# Selecting among crystals that contain aluminium by shear modulus

Which of 11 crystals that contain aluminium has a shear modulus of 137.1 GPa, within 1.0 GPa? We answer this by calculating the shear modulus of one candidate after another with PET-OMat-S+D3(BJ) in UPET 0.3.1. For each candidate, the formation energy from earlier calculations is given below.

| candidate | structure | formation energy (eV/atom) |
|---|---|---|
| Al2SbAs | P3m1 | −0.19 |
| Al2InAsP2 | Imm2 | −0.40 |
| AlAgHg2Te4 | I-42m | −0.18 |
| Al5Ga3Sb8 | Cm | −0.07 |
| Sc9AlIn2N12 | C2/m | −1.66 |
| AlGaIn2S6 | R3 | −0.76 |
| AlGa2In3Sb6 | P3m1 | −0.03 |
| Al3Ga2InP6 | Cm | −0.45 |
| AlIn3Sb3As | R3m | −0.07 |
| AlGa4In2P7 | Imm2 | −0.35 |
| Al4As3P | P-43m | −0.45 |

Earlier results for crystals that contain aluminium show that those with a higher formation energy mostly have a lower shear modulus. This guides the choice of candidates.

The first candidate is AlIn3Sb3As, with a calculated shear modulus of 21.8 GPa. To raise the result, we select Sc9AlIn2N12, with a lower formation energy of −1.66 eV/atom. Its value is 137.4 GPa. This crystal is therefore the one sought, found after two runs.